Tuning the shortest interatomic distance of CdSe (zinc blende) by uniaxial strain along z

The goal is a shortest interatomic distance of 2.622 Å for CdSe (zinc blende), within 0.002 Å. The setting varied is the uniaxial strain along z. Calculations use LDA in the unnamed code. The available settings are limited to -3, -2, -1.5, -1, -0.5, 0, +0.5, +1, +1.5 and +2.5 %.

The search starts at 0 %. The result is 2.601 Å.

The current value is too low. It is known that stretching a crystal usually moves its atoms apart. The search therefore moves to +1.5 %, which gives 2.614 Å.

A straight line through the last two runs reaches the target at about +2.42 %. The nearest available setting is +2.5 %. The run at +2.5 % gives 2.623 Å.

This value lies within the tolerance. The search is complete after three runs.